The aim is to find the strain along [11-20] under uniaxial stress at which Al2GaIn3N6 (P3m1) has a volume per atom of 13.58 Å³, to within 0.01 Å³. The runs use PBE in VASP. Only the settings -0.8, 0, +0.8 and +1.6 % are available, so the search is limited to these values.

At 0 %, the first result is 13.48 Å³. Our value is too low, and stretching a crystal usually gives it more volume. The search therefore moves to +0.8 %, where we get 13.53 Å³. The linear estimate from the last two runs puts the target near +1.60 %. We run at +1.6 %, the closest setting available, and get 13.58 Å³. That is within the tolerance, and the search ends after three runs.